### Looking through crystals that contain zinc for a crystal with a given effective hole mass

This search asks which of 11 crystals that contain zinc reaches an effective hole mass of 2.180 mₑ, within 0.060 mₑ. The effective hole mass is computed for a single candidate at each step, with PW91 in GPAW 26.7.0. Before these calculations, all structures had been relaxed with PBE.

For each candidate, the band gap is known from earlier calculations and appears below.

```
candidate	structure	band gap (eV)
MgZn2Hg3S6	P3m1	0.309
Zn6TeSO4	Cm	0.918
ZnGaInTe4	I-4	0.869
ZnBe2Cd4HgSe8	Cm	0.646
ZnPdPb2O6	R3	0.395
Zn3TeO2	Cmc2_1	0.372
Zn2CdHgTe4	Cm	0.319
ZnCO3	R-3c	3.557
Mg2Zn3Hg3S8	P3m1	0.374
ZnCd3Se4	Cm	0.582
Mg2Zn2SeS3	Amm2	2.074
```

We let earlier results for crystals that contain zinc guide the choice. In those, the ones with a larger band gap mostly have a larger effective hole mass.

Our first calculation is for ZnPdPb2O6, and it gives an effective hole mass of 1.483 mₑ. Too low. We move to Zn6TeSO4, whose band gap is larger at 0.918 eV, and get 2.178 mₑ. With this result within the tolerance, we have found our crystal after two runs in total.